This section looks for the strain along [010] under uniaxial stress that brings the Fermi velocity of Al3Ag (Cmmm) to 11.64 ×10⁵ m/s within 0.01 ×10⁵ m/s. Each run is a PBE calculation in PySCF. Before running these calculations, we relaxed all structures with PBEsol. The available settings are -0.8, 0, +0.8 and +1.6 %. Nothing in between can be computed.

At +1.6 %, our first calculation gives 11.78 ×10⁵ m/s. The first run, at the outermost setting, gave a value that is too high. With that, the search can only move in one direction. Next comes 0 %, with a result of 11.67 ×10⁵ m/s. From the last two runs, a linear estimate puts the target at roughly −0.44 %. We run at −0.8 %, as close as we can get, and obtain 11.64 ×10⁵ m/s. This value is close enough to the target, and we stop after three runs.